### Finding the strain along [100] under uniaxial stress at which Si5GeN8 (Pm) reaches a target density

This search varies the strain along [100] under uniaxial stress for Si5GeN8 (Pm) until its density comes within 0.005 g/cm³ of 3.579 g/cm³. Each run uses PBEsol in GPAW. Runs are possible only at -3, -1.5, 0, +1.5 and +3 %.

At +1.5 %, the first result is 3.523 g/cm³. The value so far is too low. Since stretching a crystal usually lowers its density, the next run uses -1.5 %. It gives 3.569 g/cm³.

The last step went the right way but not far enough, so the next run goes on to -3 %. It gives 3.594 g/cm³. The target, 3.579 g/cm³, falls between two neighbouring settings, -3 % and -1.5 %. Neither result lies within the tolerance, so no setting fits. -1.5 % comes nearest with 3.569 g/cm³. By linear interpolation, the target corresponds to about -2.1 %.